Which of 11 crystals of space group Pm-3m that contain oxygen had a band gap of 0.83 eV, to within 0.10 eV, was determined by calculating one candidate at a time with G0W0@PBE in VASP. The crystal structures had been relaxed beforehand with PBEsol. For all candidates, the mean atomic mass had been known in advance:

```json
[
  {"candidate": "Mg3CdO4", "mean atomic mass (u)": 31.17},
  {"candidate": "K3IO", "mean atomic mass (u)": 52.04},
  {"candidate": "MgZn3O4", "mean atomic mass (u)": 35.56},
  {"candidate": "Li8S3O", "mean atomic mass (u)": 13.97},
  {"candidate": "K3BrO", "mean atomic mass (u)": 42.64},
  {"candidate": "K3AuO", "mean atomic mass (u)": 66.05},
  {"candidate": "Mg3ZnO4", "mean atomic mass (u)": 25.29},
  {"candidate": "Ca3ZnO4", "mean atomic mass (u)": 31.20},
  {"candidate": "Li8SO3", "mean atomic mass (u)": 11.30},
  {"candidate": "BaSr3O4", "mean atomic mass (u)": 58.02},
  {"candidate": "CaZn3O4", "mean atomic mass (u)": 37.53}
]
```

For crystals of space group Pm-3m that contain oxygen, earlier results showed that the band gap was mostly smaller where the mean atomic mass was higher. The search made use of this. The first candidate, K3IO, gave a band gap of 2.28 eV. The value lay above the target. K3AuO, with a higher mean atomic mass of 66.05 u, was calculated next and gave 0.83 eV. The result matched the target of 0.83 eV within the tolerance, so this crystal was the one sought.